For Si3GeC4 (Cm), the biaxial strain in the (001) plane is varied until the strain normal to the plane is within 0.080 % of -0.704 %. All runs use PBE in VASP. The data set contains runs at -2, -1, +1 and +2 % and at no other settings.

The search starts at +1 %, which gives -0.371 %.
Value so far: too high. Physically, a crystal that is stretched in a plane usually gets thinner across it. The search therefore moves to +2 %, with the result -0.730 %.
This is within the tolerance, and the search ends.
An exact value of -0.704 % corresponds, by interpolation, to about +1.93 %.